Which pressure gives SiS2 (P3_221) the density we want?

At which pressure does the density of SiS2 (P3_221) reach 2.53 g/cm³, to within 0.01 g/cm³? Calculations with PBEsol in the unnamed plane-wave code can answer that. The calculations can only be run at a fixed set of settings: 0, 1.5, 3 and 4.5 GPa.

A first calculation is made at 0 GPa. It returns 2.43 g/cm³. The result so far is too low, and physics points the way: pressure raises the density. Moving accordingly to 1.5 GPa gives 2.53 g/cm³. That meets the target within the tolerance, so no further runs are needed.